Among 14 crystals that contain copper, one with a density within 0.2 g/cm³ of 4.2 g/cm³ is sought. Calculations are performed with PET-MAD-S 1.6 in UPET for a single candidate at a time.

For all candidates, the mean atomic mass is available in advance, as shown below.

| candidate | mean atomic mass (u) |
|---|---|
| Mg2Cu (Fddd) | 37.4 |
| Cu3AsP (Pmm2) | 59.3 |
| Cu2Rh (I4/mmm) | 76.7 |
| In3Cu (Cu3Au type) | 102.0 |
| LiCdCu2 (P6_3/mmc) | 61.6 |
| CuAg5Sb2 (Pm) | 105.8 |
| AlCuSeS (P-4) | 50.4 |
| Cu3Sn (Pmmn) | 77.3 |
| CuBSe2 (I-42d) | 58.1 |
| Cu2AgSn (R3m) | 88.4 |
| InCuO2 (P6_3/mmc) | 52.6 |
| TaCu2W (Heusler) | 123.0 |
| Al4Cu15 (P4/mmm) | 55.8 |
| Al2Cu (P4/mmm) | 39.2 |

The choice of candidates is guided by earlier results for crystals that contain copper, in which a higher mean atomic mass mostly accompanies a higher density.

TaCu2W is calculated first. Its density is 14.5 g/cm³.

This is too high, so a crystal with a lower mean atomic mass is taken next. The choice is Mg2Cu, with a mean atomic mass of 37.4 u, and it gives 3.5 g/cm³.

A linear estimate from the two latest results gives a mean atomic mass of approximately 42.8 u. Of the candidates not yet calculated, Al2Cu lies nearest at 39.2 u, and it yields 4.1 g/cm³.

It is thus the crystal that was sought, and the search ends here.